Searching crystals of space group R3m for a given Debye temperature

There are 8 crystals of space group R3m to choose from, and the goal is a Debye temperature of 295.3 K within 10.0 K. Candidates are calculated in turn with MACE-MPA-0 in MACE 0.3.16. The mean atomic mass is already known for every candidate and is listed below.

| candidate | mean atomic mass (u) |
|---|---|
| InBiSbAs | 130.12 |
| MgZn4SeS4 | 49.30 |
| MgScGa3CdO8 | 37.06 |
| Y2ScGaN4 | 43.56 |
| CdAl2O4 | 32.91 |
| CoNi3Cu4 | 61.15 |
| CuGeAsSe | 72.52 |
| SrEuTeSe | 111.54 |

In earlier results for crystals of space group R3m, the mean atomic mass and the Debye temperature mostly move in opposite directions. A higher mean atomic mass therefore points to a lower Debye temperature, and that guides the choice.

First up is Y2ScGaN4. Its Debye temperature comes out at 537.6 K. Too high. The next candidate is SrEuTeSe, whose mean atomic mass is higher at 111.54 u, and it gives 218.9 K. The result is below the target, so I moved to a crystal with a lower mean atomic mass, namely CuGeAsSe at 72.52 u. It gives 235.3 K. Too low. The next candidate is CoNi3Cu4, whose mean atomic mass is lower at 61.15 u, and it gives 419.6 K. The closest we got was 235.3 K for CuGeAsSe. Based on the computed values and the rule the search followed, the mean atomic mass we are looking for should lie between 61.15 u and 72.52 u. There is no untried candidate in that range, so the search stops here.